Among 10 crystals that contain hafnium, one is to be found whose density equals 9.1 g/cm³ within a tolerance of 0.2 g/cm³. The candidates are calculated one after another, with MACE-MPA-0 in MACE 0.3.16. Values of mean atomic mass, already available for all candidates, are listed here.

| candidate | structure | mean atomic mass (u) |
|---|---|---|
| HfTeH2O6 | R-3 | 40 |
| Zr2HfSiO8 | Cmmm | 43 |
| HfNb2N3 | P-3m1 | 68 |
| CaMgHfGe2 | Cmmm | 78 |
| Zr2HfTiO8 | R-3m | 45 |
| HfTiPb3O7 | I4mm | 80 |
| Hf2Ti2N3 | R3m | 71 |
| Hf2AlC | P6_3/mmc | 99 |
| Hf3Si3N8 | Pm | 52 |
| ZrHf2CN2 | P-3m1 | 81 |

Earlier results for crystals that contain hafnium show that those with a higher mean atomic mass mostly have a higher density. This is used to guide the choice of the next candidate.

For Zr2HfSiO8, taken first, the density comes out as 6.1 g/cm³. This is too low, so a crystal with a higher mean atomic mass is taken next: CaMgHfGe2, whose mean atomic mass is 78 u. It gives 6.2 g/cm³. Since the result falls short of the target, the next candidate should have a higher mean atomic mass. Hf2AlC is chosen (99 u), and 9.9 g/cm³ is obtained. Since the result exceeds the target, the next candidate should have a lower mean atomic mass. ZrHf2CN2 is chosen (81 u), and 11.2 g/cm³ is obtained. The result for ZrHf2CN2 has moved away from the target, contrary to the rule of thumb, so the mean atomic mass is evidently not all that matters. The search is nevertheless continued. Since the result exceeds the target, the next candidate should have a lower mean atomic mass. HfTiPb3O7 is chosen (80 u), and 9.0 g/cm³ is obtained. This result is within the tolerance of the target, so the search among the crystals is complete.